## Adjustment of the biaxial strain in the (001) plane for a chosen strain normal to the plane of Ba2CaTi3O9 (Amm2)

Calculations with MACE at the MACE-MPA-0+D3(BJ) level were used to find the biaxial strain in the (001) plane for which the strain normal to the plane of Ba2CaTi3O9 (Amm2) lies within 0.1 % of -0.9 %. I could run the calculations only at the following settings: -1.5, -0.75, +0.75 and +1.5 %.

The starting point was +0.75 %, where the value came out as -0.5 %. It is known that a crystal that is stretched in a plane usually gets thinner across it. Because the current value was too high, this pointed to +1.5 % as the next setting, and the run there gave -0.9 %. The result meets the target of -0.9 % within the tolerance, which ended the search after two runs.